I want the uniaxial strain along z at which ZnS (wurtzite) has a width of the top valence band of 2.34 eV, to within 0.01 eV. To find it, I run PBEsol calculations in the unnamed plane-wave code. The settings available to me are -3, -2.4, -1.8, -1.2, -0.6 and 0 %, and nothing in between.

Starting at 0 %, I get 2.23 eV.
I began with the setting at the end of the range. The value there is too low, so the remaining candidates all lie on one side, and I continue with −1.8 %, which gives 2.26 eV.
That moved toward the target but fell short. I continue to −3 % and get 2.33 eV.
That is close enough to the target of 2.34 eV, and I stop.